Locating the biaxial strain in the (0001) plane at which K2NaCl3 (P-3m1) attains a target band gap

At which biaxial strain in the (0001) plane does K2NaCl3 (P-3m1) attain a band gap of 6.39 eV (tolerance 0.01 eV)? This is addressed with HSE06@PBE calculations performed in GPAW 26.7.0. Structural relaxation was performed with PBEsol before the property calculations. Calculations are available only at the following settings: -1.5, -0.75, 0, +0.75 and +1.5 %.

An initial run at 0 % gives 6.44 eV.

This is above the target. A second run at −0.75 % establishes the direction and gives 6.49 eV.

The linear estimate is +0.75 %. The nearest setting, +0.75 %, is calculated next and gives 6.39 eV.

The target of 6.39 eV is thus reached within tolerance after three runs.